This report tracks a search among 13 crystals of space group R3m for an elastic constant C33 of 95 GPa within 5 GPa, using PET-OMAD-S in UPET, one candidate per run.

Earlier calculations have already provided the volume per atom of every candidate:

```
candidate   volume per atom (Å³)
GaInAs2                    25.52
Al4InP5                    21.38
Cd5Te2Se2S                 29.74
AlBSbP                     19.20
MgZnTe2                    30.60
GeSnTeS                    25.15
AlIn4N5                    14.49
Zn5Te3Se2                  25.74
SiSn9                      33.16
Al2GaInP4                  21.55
Al5B2As7                   20.27
Hf4SeS7                    22.38
Ga3AlAs4                   22.77
```

Among crystals of space group R3m, a larger volume per atom has mostly gone with a lower elastic constant C33 in earlier results, and the choice follows this.

AlIn4N5 comes first and gives 270 GPa. Above target. The next candidate, Cd5Te2Se2S, has a larger volume per atom of 29.74 Å³ and gives 78 GPa. The value falls short, so we choose a smaller volume per atom. Zn5Te3Se2, with 25.74 Å³, gives 98 GPa. That matches the target of 95 GPa, so this crystal is the one sought. The search ends after three runs.